We calculate the band gap of 10 crystals of space group I-42m one by one with HSE06@PBE in GPAW until one lands within 0.2 eV of 2.0 eV. A prior LDA relaxation fixes the structures used here. Each candidate's mean atomic mass is already known and appears below.

| candidate | mean atomic mass (u) |
|---|---|
| NaAg2PS4 | 49.74 |
| AlGa6InAs8 | 72.47 |
| NaAg2SbS4 | 61.09 |
| Zn2GeSe4 | 74.18 |
| Be2SiSnN4 | 27.61 |
| Cs2RbTaSe8 | 97.00 |
| Rb3TaO8 | 47.11 |
| LaLuAl2O6 | 46.38 |
| Zn2GeS4 | 47.38 |
| NaNbAg2S4 | 57.48 |

Among crystals of space group I-42m, those with a higher mean atomic mass mostly have a smaller band gap, according to earlier results. We use this to choose the next candidate.

First, LaLuAl2O6 yields 5.6 eV.

Too high. The next choice is Cs2RbTaSe8, with a higher mean atomic mass of 97.00 u, and it returns 1.7 eV.

That is too low, so the next candidate has a lower mean atomic mass: AlGa6InAs8, at 72.47 u. It gives 1.4 eV.

The value for AlGa6InAs8 goes the wrong way despite its mean atomic mass. The rule of thumb has limits, and the search carries on. To raise the value, we pick a crystal with a lower mean atomic mass, NaAg2SbS4 at 61.09 u. It gives 1.6 eV.

The value undershoots, so we select NaNbAg2S4, whose mean atomic mass of 57.48 u is lower. This gives 2.0 eV.

This crystal meets the target of 2.0 eV, so the search ends after five runs.